I looked for the pressure that gives InAlN2 (P-4m2) a lattice parameter a of 3.2613 Å, allowing 0.0020 Å either way. The calculations use PBEsol+D3 in SIESTA 5.4.2. The available runs cover 0, 1.5, 3 and 6 GPa and nothing in between.

The first run, at 0 GPa, gives 3.2990 Å. At this point the value was too high, and it is known that pressure usually shortens the lattice parameters. Following that, I tried 3 GPa, which gave 3.2794 Å. Drawing a straight line through the last two results puts the target at about 5.8 GPa. At 6 GPa, the nearest setting I can use, the result is 3.2617 Å. This result meets the target within the tolerance, and three runs were enough.